Solution: choosing the pressure that gives B2PN (Cmm2) its wanted density

Sought is the pressure that brings the density of B2PN (Cmm2) to 2.465 g/cm³, to within 0.020 g/cm³, as calculated with GFN1-xTB in tblite. Only the following settings are available: 0, 1.5, 3, 4.5 and 6 GPa.

Run one is made at 1.5 GPa and gives 2.301 g/cm³. So far the result is too low, and pressure raises the density. This points to 4.5 GPa as the next setting. It gives 2.466 g/cm³.

The search therefore ends here, after two runs, with a result close enough to 2.465 g/cm³. An interpolation between the runs puts exactly 2.465 g/cm³ at about 4.48 GPa.